For Ba3Ti2SnO9 (P4/mmm), runs with rigid-ion Morse in LAMMPS 22 Jul 2025 search for the strain along [001] under uniaxial stress that brings the volume per atom to 13.315 Å³, within 0.007 Å³. Runs are possible only at -1.6, -0.8, 0, +0.8 and +1.6 %.

The search begins at +0.8 %, with a result of 13.275 Å³. Next is +1.6 %, chosen because stretching a crystal usually gives it more volume and the value so far is too low. It gives 13.312 Å³. The target of 13.315 Å³ is met within the tolerance, and the search is complete after two runs.